## WO2 (rutile): setting work function by thickness of a film with (100) faces

Target for WO2 (rutile): work function of 6.011 eV, tolerance 0.020 eV. The setting varied is thickness of a film with (100) faces. Calculations use PBE in GPAW 26.7.0. We can compute at 5, 7.5, 10 and 12.5 Å, and at no setting in between.

Run 1: 12.5 Å, result 5.890 eV.

Run one sat at the edge of the available settings and came out too low. With one side left to search, 7.5 Å is next. Result: 6.015 eV.

This result is close enough to 6.011 eV, and the search ends.